## Which biaxial strain in the (001) plane gives Ag3Pt (Cu3Au type) the wanted mean nearest-neighbour distance

I looked for the biaxial strain in the (001) plane that brings the mean nearest-neighbour distance of Ag3Pt (Cu3Au type) to 2.858 Å, within 0.001 Å, using r2SCAN in VASP 6.6.1 and trying one setting after another. I should add that I can only run the calculations at 0, +0.75, +1.5 and +2.25 % and at nothing in between.

At 0 %, the first calculation came out at 2.867 Å.

Because the run at the end of the range already gave too high a value, the remaining candidates all lay on one side of it. Of those, +1.5 % was next, and it gave 2.858 Å.

Since this lies within the tolerance, the search was complete after two runs.